# Finding the strain along [100] under uniaxial stress that gives W2Mo2Te7S (Pm) a chosen effective hole mass

Which strain along [100] under uniaxial stress gives W2Mo2Te7S (Pm) an effective hole mass of 2.78 mₑ? A deviation of up to 0.04 mₑ is accepted. The effective hole mass is calculated with LDA in GPAW. The structures were relaxed beforehand with rev-vdW-DF2. Runs are possible only at -1, 0, +1 and +2 %.

A first calculation at 0 % gives 2.48 mₑ. That is too low. One run does not show which way to go, so we try −1 %. This gives 2.77 mₑ. Close enough to the target of 2.78 mₑ. The search ends after two runs.